Finding the pressure that gives ZnSnAs2 (I-42d) the wanted lattice parameter a

Problem: at which pressure does the lattice parameter a of ZnSnAs2 (I-42d) reach 5.9234 Å, to within 0.0100 Å? We answer this with revPBE calculations in SIESTA 5.4.2. Keep in mind that calculations are available only at 0, 1.5, 3 and 6 GPa, so the answer has to be one of these settings.

Starting at 0 GPa, we find 6.0433 Å. So far the result is too high. Recall that pressure usually shortens the lattice parameters. Following that, we try 3 GPa next and obtain 5.9289 Å. This is within the tolerance, so the search stops here.